Finding the share of Y replaced by La at which YAs (rock salt) reaches a chosen volume per atom

The aim here is to find the share of Y replaced by La at which the volume per atom of YAs (rock salt) reaches 27.30 Å³, within 0.20 Å³. This is done with calculations using PBEsol in VASP. No settings other than 0, 25, 75 and 100 % can be used in the calculations.

The first run, at 100 %, gives 28.51 Å³. Since the first result was too high and it came from the setting at the very end of the range, the search had to move in the only direction left. This led to 25 %, which gave 25.01 Å³. From the last two runs, a straight line would reach the target near 74 %. Since the nearest available setting is 75 %, the next run uses it and gives 27.39 Å³. This is within the tolerance of the target, so the search ends here.

The following table gathers every run from this section, listed in the order they were made.

```
share replaced (%)	volume per atom (Å³)
100	28.51
25	25.01
75	27.39
```